### CrTe (NiAs type): volume per atom controlled by biaxial strain in the (11-20) plane

This entry determines the biaxial strain in the (11-20) plane at which the volume per atom of CrTe (NiAs type) reaches 20.379 Å³, within 0.070 Å³, using LDA calculations in CP2K. Of all possible settings, only -2.4, -1.2, 0, +1.2 and +2.4 % are covered by calculations.

A first calculation at 0 % returns 20.907 Å³. Given that stretching a crystal usually gives it more volume, and that the present result is too high, the search continues with -2.4 %. The value there is 20.240 Å³. The runs at -2.4 % and 0 % enclose the target. The next one, at -1.2 %, returns 20.572 Å³. The search ends without a match. The target of 20.379 Å³ falls between the results for -2.4 % and -1.2 %, two neighbouring settings, and neither is within the tolerance. -2.4 % is closer, with 20.240 Å³, and a straight line between the results meets the target at about -1.9 %.